Which biaxial strain in the (001) plane brings the minimum direct gap of Mg3Br4F2 (I4/mmm) to a set value

The question is which biaxial strain in the (001) plane gives Mg3Br4F2 (I4/mmm) a minimum direct gap of 3.241 eV, to within 0.009 eV, and it is answered by PBEsol calculations in Quantum ESPRESSO. Calculations are available only at -1.2, 0, +1.2 and +2.4 %, so the answer has to be chosen from among these settings.

The search opens with a run at -1.2 %, which gives 3.361 eV. We started at one end of the available settings, and the value there is too high. Only the settings on the opposite side can help, so the next run uses 0 % and yields 3.307 eV. A linear estimate based on the last two runs gives about +1.5 %. The nearest possible setting, +1.2 %, yields 3.244 eV. This meets the target of 3.241 eV within the tolerance, which ends the search.